The question addressed here is which share of Se replaced by Cl gives HfSnTeSe3 (P3m1) a density of states near the Fermi level of 0.29 states/eV per atom, with a tolerance of 0.01 states/eV per atom. The answer is obtained from PBE+D3(BJ) calculations in VASP 6.6.1. Calculations are available only at the following settings: 0, 3.7, 8.33 and 16.67 %.

A first calculation is carried out at 3.7 %. It gives 0.19 states/eV per atom. The result lies below the target. To establish which way the value moves, a further run is made at 0 %. It yields 0.15 states/eV per atom. A linear estimate based on the last two results places the target near 12.9 %. The run is made at the closest available setting, 16.67 %, and yields 0.28 states/eV per atom. The result matches the target within the tolerance, and the workflow stops after three runs.